Tuning the density of InAu10Bi (C2) through the biaxial strain in the (100) plane

For InAu10Bi (C2), the goal is a density of 16.528 g/cm³, with a tolerance of 0.007 g/cm³. The setting to vary is the biaxial strain in the (100) plane, and each run is a PET-OMat-S calculation in UPET. The available runs cover -1.5, -1, -0.5 and 0 % and nothing in between.

The first run, at 0 %, gives 16.479 g/cm³.
It is known that stretching a crystal usually lowers its density. With the current value too low, the search moves to -1 % and obtains 16.569 g/cm³.
A linear estimate based on the last two runs lands at about -0.54 %, so the next run uses -0.5 %, the nearest available setting. It gives 16.526 g/cm³.
The value meets the target of 16.528 g/cm³ within the tolerance. The search is complete after three runs.

Listed below, in order of execution, are the runs that the text has just walked through.

| strain (%) | density (g/cm³) |
|---|---|
| 0 | 16.479 |
| -1 | 16.569 |
| -0.5 | 16.526 |